Which of 9 crystals of space group P2_1/m that contain sulfur comes to an effective hole mass of 0.413 mₑ, give or take 0.040 mₑ? To find out, rev-vdW-DF2 calculations in VASP are run for one candidate at a time.

Values of the band gap from earlier calculations are available for all candidates and are shown below.

```
candidate,band gap (eV)
Ge3SO6,3.002
WMoSe3S,0.831
Mo2SeS3,0.774
Sn2Se3S,0.470
PbSnS2,0.884
Ge4Te2SeS,0.362
GeSnS2,0.792
Ca3SO6,3.493
HfS3,1.028
```

The choice is guided by earlier results for crystals of space group P2_1/m that contain sulfur, in which the band gap and the effective hole mass mostly rise together.

First to be calculated is Mo2SeS3, which comes out at 0.865 mₑ. The value is too high, which points to a smaller band gap. The next choice, Ge4Te2SeS at 0.362 eV, yields 0.143 mₑ. By a linear estimate from the last two results, the target corresponds to a band gap near 0.516 eV. The closest remaining candidate is Sn2Se3S (0.470 eV), which yields 0.726 mₑ. After three runs, the closest result remains that of Ge4Te2SeS, at 0.143 mₑ. The search rule and the values obtained so far indicate that the wanted crystal has a band gap between 0.362 eV and 0.470 eV, and as no untried candidate lies in that range, the search ends without a match.